This example asks at which pressure the effective electron mass of Na3LiZn2S4 (Imm2) equals 0.243 mₑ, to within 0.004 mₑ. We answer it by calculations in GPAW with PBEsol. Calculations are available only at the following settings: 0, 5, 10 and 20 GPa.

We start at 0 GPa and obtain 0.225 mₑ.

Since the first run already sat at one end of the range of settings and its value was too low, the remaining candidates all lie on one side of it. Of these, 5 GPa comes next, and it gives 0.242 mₑ.

At 5 GPa we obtain 0.242 mₑ, which meets the target. In total the search needed two runs.